## Finding a crystal with a given longitudinal speed of sound among crystals of three elements

The search covers 14 crystals of three elements, with the goal of a longitudinal speed of sound of 6.029 km/s within 0.100 km/s. One candidate at a time is calculated with MACE-MPA-0, run in MACE.

Previous calculations supply the volume per atom of all candidates, as shown in the table below.

\begin{tabular}{lr}
\hline
candidate & volume per atom (Å³) \\
\hline
HfWO4 (P4/mmm) & 10.812 \\
GaIn6Sb7 (R3) & 35.107 \\
Al2SbAs (Pmn2\_1) & 26.307 \\
ZrTiGe (Cmcm) & 18.328 \\
TiVC (R3m) & 11.985 \\
NaCdSi (P4/nmm) & 24.199 \\
Al2PN (Pmn2\_1) & 14.817 \\
MnPtSn (P4\_2/mmc) & 20.551 \\
Na2ClF (P4/mmm) & 19.141 \\
SiGeSn2 (P-4m2) & 27.835 \\
Hf2MoN3 (I4/mmm) & 11.331 \\
TiPdSi (P-62m) & 14.852 \\
TaMoN2 (P6\_3/mmc) & 10.404 \\
AlCo2W (P4/mmm) & 12.287 \\
\hline
\end{tabular}

Previous work on crystals of three elements indicates that a larger volume per atom usually accompanies a lower longitudinal speed of sound. This relation helps decide which candidate to try next. We begin with TiVC, for which the calculation gives 6.530 km/s. The value is above the target. The next candidate therefore has a larger volume per atom: TiPdSi, at 14.852 Å³, gives 5.976 km/s. After two runs, the target is reached: TiPdSi gives 5.976 km/s, close enough to 6.029 km/s.